The aim is to locate the share of In replaced by Al for which the lattice parameter b of In4SbAsP2 (Pmm2) comes to 8.64 Å within 0.03 Å, using PBEsol in the unnamed code. The choice is restricted to 0, 25, 50, 75 and 100 %, since those are the only settings at which runs can be made.

The first run, at 75 %, gives 8.19 Å. That is too low, and since a single run does not show which way to go, a second run was made at 25 %, giving 8.43 Å.

The last step went the right way but not far enough, so the next run is further on at 0 %, giving 8.62 Å. That is within the tolerance of the target, so the search stops here.

The table below lists every run from the steps above, in the order they were carried out.

| share replaced (%) | b (Å) |
|---|---|
| 75 | 8.19 |
| 25 | 8.43 |
| 0 | 8.62 |